To determine the biaxial strain in the (0001) plane that gives SbI3 (R-3) a density of 5.10 g/cm³ (within 0.01 g/cm³), I performed calculations with PBE+D3(BJ) in VASP 6.6.1. The available data are limited to the settings 0, +1, +2 and +3 %.

The run at 0 %, with which I began, gives 5.17 g/cm³. The search has so far produced a value that is too high. As stretching a crystal usually lowers its density, the setting to try next is +2 %. Its result is 5.04 g/cm³.

A linear estimate from the last two results places the target near +1.1 %. I therefore ran at +1 %, the closest setting available, which gives 5.10 g/cm³. The result falls within the tolerance, and three runs were enough to reach it.